The objective is a density of 8.74 g/cm³ for Li4GaAu2Pb (R3m), to within 0.01 g/cm³, by adjusting the biaxial strain in the (10-10) plane. Each run is a PBE calculation in VASP. Calculations are available only at the following settings: -3, -2, -1 and 0 %.

At 0 %, the initial run gives 8.50 g/cm³. The value so far is too low. Since stretching a crystal usually lowers its density, the next run uses −1 %, which gives 8.59 g/cm³. A linear estimate from the last two runs places the target near −2.7 %. The run is therefore made at −3 %, the closest available setting, and gives 8.74 g/cm³. This meets the tolerance, and the search is complete after three runs.